The ionisation energy of films with (11-20) faces: looking for a target value

Which of 11 films with (11-20) faces has an ionisation energy of 4.7 eV, within 0.1 eV? To find out, the ionisation energy was calculated for one candidate after another with HSE06@PBE in GPAW 26.7.0. The geometries come from an earlier relaxation with LDA.

For each of the candidates, the band gap is known from previous calculations. These values are given below.

```
candidate        crystal structure    film  band gap (eV)
YAlO3(11-20)                  P3m1   9.9 Å           4.39
MgCdTe2(11-20)                P3m1   4.5 Å           3.39
MgZnSe2(11-20)                 R3m   6.1 Å           3.32
Mg2SeS(11-20)                  R3m  10.1 Å           3.94
Pb3TeSeS(11-20)               P3m1   6.4 Å           0.79
GaBP2(11-20)                   R3m   3.5 Å           2.31
ZnSiN2(11-20)                  R3m   4.5 Å           2.36
AlGa2Sb3(11-20)               P3m1   8.6 Å           1.13
MgCdS2(11-20)                 P3m1   4.0 Å           3.98
Zn4SeS3(11-20)                P3m1   7.6 Å           3.74
CaHfO2F2(11-20)                R3m   7.3 Å           6.24
```

Previous results indicate that, for films with (11-20) faces, those with a larger band gap tend to have a higher ionisation energy as well. I used this to select the candidates. I began with Mg2SeS(11-20), which gives 6.8 eV. As this is too high, a crystal with a smaller band gap was needed, and AlGa2Sb3(11-20), at 1.13 eV, gives 4.9 eV. A linear estimate based on the last two results suggests a band gap of about 0.83 eV. Of the remaining crystals, Pb3TeSeS(11-20) (0.79 eV) lies nearest to this, and its result is 4.7 eV. This is close enough to 4.7 eV to meet the tolerance, so this crystal is the one that was wanted.